# Finding the share of Pd replaced by Ir that gives Pd (fcc) a chosen density

Problem: find the share of Pd replaced by Ir for which the calculated density of Pd (fcc) lies within 0.500 g/cm³ of 14.569 g/cm³. Method: PBEsol, in VASP. Only the following settings are available for runs: 0, 25, 50, 75 and 100 %.

A first calculation at 75 % yields 20.008 g/cm³. This is too high, and one run cannot tell us which way to go. A second run at 25 % gives 14.807 g/cm³. This result is close enough to the target of 14.569 g/cm³, and we stop here after two runs.